Mean nearest-neighbour distance of HfW2Mo3N6 (P-3m1) as a function of biaxial strain in the (11-20) plane

Using PET-OMAD-S in UPET, runs at several settings of the biaxial strain in the (11-20) plane are made until the mean nearest-neighbour distance of HfW2Mo3N6 (P-3m1) lies within 0.001 Å of 2.181 Å. Calculations are available only at 0, +0.75, +1.5 and +2.25 %.

The first run, at 0 %, gives 2.166 Å. It is known that stretching a crystal usually moves its atoms apart. With the value so far too low, the search moves to +1.5 %, which yields 2.176 Å. A straight line through the last two runs reaches the target at about +2.25 %. The nearest available setting is +2.25 %, which gives 2.181 Å. The result lies within the tolerance, so the search stops here.